## Finding a crystal with a given minimum direct gap among crystals that contain sulfur

Among 10 crystals that contain sulfur, which one has a minimum direct gap of 3.555 eV, within 0.100 eV? To answer this, we calculate the minimum direct gap with GLLB-SC in GPAW, one candidate after another. The structures used here come from an earlier relaxation with PBE.

For every candidate, the mean atomic mass is already known. The table lists it.

```
candidate	mean atomic mass (u)
MgCdS2 (R3m)	50.21
Ge3SnTe2SeS (Pm)	87.85
ZnPbS2 (R3m)	84.17
Zn3TeSeS (P3m1)	72.46
MgHg2SeS2 (P3m1)	94.76
Na4SnS4 (P-42_1c)	37.66
NaBiS2 (R-3m)	74.02
CaZnCdS3 (P3m1)	52.34
Zn3SeS2 (P3m1)	56.54
Cd2PbSe2S (Imm2)	103.67
```

Earlier results for crystals that contain sulfur show a pattern. Those with a higher mean atomic mass mostly have a smaller minimum direct gap. This guides the choice of candidates.

1. We begin with Ge3SnTe2SeS. The result is 1.337 eV.
2. The result lies below the target. We therefore turn to a crystal with a lower mean atomic mass: MgCdS2, at 50.21 u. Its value is 3.503 eV.

With this result the target is met. The search ends here.